Calculations (LDA, VASP 6.6.1) are used to find at which thickness of a film with (010) faces the density of states near the Fermi level of NiPtSi2 (Pmc2_1) equals 0.49 states/eV per atom, to within 0.01 states/eV per atom. Only the settings 5.7, 11.5, 17.2 and 22.9 Å are available for calculation.

A first run at 22.9 Å gives 0.37 states/eV per atom. The first run was made at an end of the available range and gave a value that was too low, so only settings on one side remain. 17.2 Å was run next and gave 0.41 states/eV per atom. The value moved toward the target without reaching it. At 11.5 Å, further along, 0.49 states/eV per atom is obtained. This is within the tolerance, and the search ends.